Target: a longitudinal speed of sound of 5.888 km/s, within 0.100 km/s. Candidates: 10 elemental crystals. Method: optB86b-vdW in VASP 6.6.1, one candidate per run.

Earlier calculations provide these volumes per atom for the candidates:

```
candidate  structure  volume per atom (Å³)
Os               hcp                 14.17
Pt               fcc                 15.39
Ru               fcc                 13.62
Ge          P6_3/mmc                 23.91
Ag               fcc                 17.09
W                bcc                 15.82
Au               fcc                 17.49
Co               fcc                 10.59
Ge           diamond                 23.94
Cu               fcc                 11.66
```

The choice draws on earlier results for elemental crystals: there, a larger volume per atom usually comes with a lower longitudinal speed of sound. For Ru, the first candidate, the longitudinal speed of sound comes out as 6.846 km/s. Above the target. Next is Au, whose volume per atom is larger at 17.49 Å³, giving 3.168 km/s. Drawing a straight line through the two latest points gives a volume per atom near 14.63 Å³, so Os (14.17 Å³) is next. It gives 5.894 km/s. This crystal fits the target, and no further candidates are needed.